We seek the biaxial strain in the (0001) plane at which MgGeN2 (P3m1) has a mean nearest-neighbour distance of 1.8869 Å, to within 0.0010 Å. The answer comes from PBEsol calculations run in GPAW. Calculations are available only at -0.75, 0, +0.75 and +1.5 %.

At −0.75 %, the first calculation gives 1.8782 Å. So far the value is too low. The relevant fact is that stretching a crystal usually moves its atoms apart. Accordingly, 0 % is tried next. Its result is 1.8836 Å. A linear estimate from the last two results points to about +0.46 %. The closest setting that can be used is +0.75 %. It yields 1.8891 Å. A linear interpolation between the results for 0 % and +0.75 % reaches the target of 1.8869 Å at about +0.45 %. That point lies between two available settings. Neither of them meets the tolerance. The closest result is 1.8891 Å, for +0.75 %.